I ask at which share of Ge replaced by C the band gap of SiGeO4 (C222_1) reaches 5.084 eV, within 0.100 eV, and answer it with PBEsol calculations in SIESTA 5.4.2. Before these calculations I relaxed the crystal structures with a different method, PBE. Calculations can be done at 0, 25, 50, 75 and 100 % and at no other settings.

A first calculation at 25 % yields 4.202 eV. The value is below the target. A single run does not tell me the direction, so I try 50 % next and get 4.398 eV. The direction was right but the step too short. At 75 %, further on, the result is 5.046 eV. This meets the target of 5.084 eV within the tolerance, so no further run is needed.